**Which pressure sets the lattice parameter a of AlIr (CsCl type) to a given value**

Question: at what pressure does the lattice parameter a of AlIr (CsCl type) reach 2.968 Å, within 0.001 Å? I answered this with LDA calculations in SIESTA. There are no runs outside 0, 1.5, 3 and 6 GPa, so intermediate settings cannot be checked.

I began at 1.5 GPa and got 2.966 Å. The last value is too low, and pressure usually shortens the lattice parameters. The next setting is therefore 0 GPa, with a result of 2.972 Å. The search ends without a setting inside the tolerance. 2.968 Å lies between the results of the neighbouring settings 0 GPa and 1.5 GPa. Of the two, 1.5 GPa is closer, with 2.966 Å. Drawing a straight line between both results gives about 1.0 GPa at the target.